## Screening crystals of space group P4/mmm for a given net spin moment per atom

Among 10 crystals of space group P4/mmm, one with a net spin moment per atom of 0.38 μB, within 0.06 μB, is sought. Candidates are calculated one at a time with WC in FLEUR. Before these calculations, all structures had been relaxed with r2SCAN. Earlier calculations supply the density of states near the Fermi level for all candidates, which are listed here.

```json
[
  {"candidate": "Mn4In5Ni", "DOS within 0.2 eV of the Fermi level (states/eV per atom)": 0.728},
  {"candidate": "Mn5Al4Ga", "DOS within 0.2 eV of the Fermi level (states/eV per atom)": 1.146},
  {"candidate": "MnGa2", "DOS within 0.2 eV of the Fermi level (states/eV per atom)": 0.447},
  {"candidate": "ZrRuPb2O6", "DOS within 0.2 eV of the Fermi level (states/eV per atom)": 0.357},
  {"candidate": "MnIn2", "DOS within 0.2 eV of the Fermi level (states/eV per atom)": 0.776},
  {"candidate": "HfVO4", "DOS within 0.2 eV of the Fermi level (states/eV per atom)": 0.382},
  {"candidate": "Mn2FeCo", "DOS within 0.2 eV of the Fermi level (states/eV per atom)": 0.992},
  {"candidate": "Sr2TaFeO6", "DOS within 0.2 eV of the Fermi level (states/eV per atom)": 0.262},
  {"candidate": "MnAl2", "DOS within 0.2 eV of the Fermi level (states/eV per atom)": 0.541},
  {"candidate": "Mn2CoNi", "DOS within 0.2 eV of the Fermi level (states/eV per atom)": 0.823}
]
```

For crystals of space group P4/mmm, earlier results show that the net spin moment per atom is mostly larger when the density of states near the Fermi level is higher, so the next candidate is chosen with that in mind.

First up is Mn5Al4Ga, with a result of 1.01 μB. Too high, so the search moves to a lower density of states near the Fermi level. Mn2CoNi, at 0.823 states/eV per atom, gives 2.19 μB. The result for Mn2CoNi moved away from the target, against the rule of thumb, so density of states near the Fermi level is not all that counts. The search goes on. Since the value is too high, Sr2TaFeO6 follows, with its lower density of states near the Fermi level of 0.262 states/eV per atom. The result is 0.38 μB. It is therefore the crystal that was sought, and no further candidates need checking.